Search among crystals that contain lead for a crystal with a given formation energy

Among 10 crystals that contain lead, a crystal with a formation energy of -1.994 eV/atom, within 0.080 eV/atom, was sought. Candidates were calculated one after another using r2SCAN in VASP.

Values of mean nearest-neighbour distance for each candidate, taken from earlier calculations, were as follows.

```
candidate              mean nearest-neighbour distance (Å)
PbBiSbTe4 (I-4m2)                                    3.105
NaPb2BiO6 (P4mm)                                     2.143
Sn2Pb3Se3S2 (Cm)                                     2.847
BaSrPb2O6 (Imm2)                                     2.254
ZrHfPb2O6 (I4mm)                                     2.134
ZnPbSbAs (I2_12_12_1)                                2.591
TiSnPb2O6 (I4mm)                                     2.086
NaLaPb2O6 (P4/mmm)                                   2.274
Si3Sn6Pb (Cm)                                        2.593
Ca2SnPbO6 (Fm-3m)                                    2.200
```

Earlier results for crystals that contain lead showed that those with a larger mean nearest-neighbour distance mostly had a higher formation energy. This guided the choice of candidates.

ZrHfPb2O6 was calculated first and gave -2.800 eV/atom.

Since the last result fell short of the target, NaLaPb2O6 was tried next, as its mean nearest-neighbour distance of 2.274 Å was larger. It gave -1.741 eV/atom.

A straight line through the last two results gave about 2.241 Å for the mean nearest-neighbour distance at the target. The candidate left closest to this was BaSrPb2O6, at 2.254 Å, and it gave -1.948 eV/atom.

BaSrPb2O6 reached the target of -1.994 eV/atom with a result of -1.948 eV/atom.